Target volume per atom for SiC (zinc blende) and the strain along [111] under uniaxial stress that yields it

The volume per atom of SiC (zinc blende) depends on the strain along [111] under uniaxial stress. Which strain along [111] under uniaxial stress gives 10.644 Å³, within 0.030 Å³? PW91 calculations in GPAW 26.7.0 are used to find out. Runs are available only at -3, -1.5, 0, +1.5 and +3 %.

First run: 0 %, giving 10.524 Å³. The value so far is too low. Since stretching a crystal usually gives it more volume, the next setting is +3 %. It gives 10.788 Å³. A straight line through the two latest runs meets the target at about +1.4 %. At +1.5 %, the nearest setting, the run gives 10.655 Å³. That is close enough to 10.644 Å³. Search done after three runs.